A crystal with the wanted volume per atom among crystals of 5 elements

The target was a volume per atom of 29.434 Å³, within 0.700 Å³. The candidates were 11 crystals of 5 elements. I calculated one at a time, with r2SCAN in the unnamed code. For guidance I used the mean atomic mass, which is known for all of them:

| candidate | mean atomic mass (u) |
|---|---|
| SrCaZrTiO6 (P-42_1m) | 36.3 |
| Y2Bi3SbBr2O8 (I4mm) | 75.9 |
| AlAgSiTe3Se (P1) | 89.2 |
| CoNiPdRuSi8 (R3m) | 45.8 |
| Ba4Mg2In2Si3Ge (Fmm2) | 82.0 |
| Al3Ga2In3As2P6 (P1) | 56.3 |
| Zr2HfTiSi4O16 (C2) | 32.4 |
| LuNbSiGeO8 (I-4m2) | 41.4 |
| Nb3Co3Si2GeSn (Pm) | 70.3 |
| Ba2SrCaNb2O9 (P-3m1) | 48.8 |
| Nb3Ru3Si2GeSn (Pm) | 82.9 |

Among crystals of 5 elements, a higher mean atomic mass mostly goes with a larger volume per atom. That guides the choice here. First up was Ba2SrCaNb2O9. The result was 15.291 Å³. That falls short. A crystal with a higher mean atomic mass should help, so I ran AlAgSiTe3Se, whose mean atomic mass is 89.2 u. It gave 29.612 Å³. That matches 29.434 Å³ within the tolerance. This is the one. It took two runs.